Using PET-MAD-S 1.6 in UPET 0.3.1, we look for the biaxial strain in the (0001) plane that brings the volume per atom of SiPb3S8 (R-3m) to 24.80 Å³, within 0.06 Å³. Only the settings -0.8, 0, +0.8 and +1.6 % are available for runs.

At 0 %, the first value obtained is 24.62 Å³. As stretching a crystal usually gives it more volume, and the result so far is too low, +1.6 % is tried next. It yields 25.19 Å³. A straight line through the last two runs reaches the target at about +0.51 %. The nearest available setting is +0.8 %, which gives 24.90 Å³. The target of 24.80 Å³ sits between the values for the adjacent settings 0 % and +0.8 %, and neither lies within the tolerance. The search therefore stops with no setting found. The best of the two is +0.8 %, at 24.90 Å³, and linear interpolation suggests the target would be reached at about +0.51 %.